**Finding the strain along [11-20] under uniaxial stress that gives ScAlMgO4 (R3m) a target volume per atom**

Target: a volume per atom of 10.70 Å³ for ScAlMgO4 (R3m), give or take 0.01 Å³. The setting to find is the strain along [11-20] under uniaxial stress. Calculations are done with PBEsol in VASP. The available settings are -1.6, -0.8, 0, +0.8 and +1.6 %. There are no runs at any other setting.

The first run is at 0 % and gives 10.76 Å³. We know that stretching a crystal usually gives it more volume. With the current value too high, that points to −0.8 %, and the run there gives 10.73 Å³.

A straight line through the last two runs reaches the target at about −1.60 %. The nearest available setting is −1.6 %, which gives 10.70 Å³. That meets the target of 10.70 Å³ within the tolerance, which ends the search.

For reference, the runs just described, in the order they were carried out:

| strain (%) | volume per atom (Å³) |
|---|---|
| 0 | 10.76 |
| −0.8 | 10.73 |
| −1.6 | 10.70 |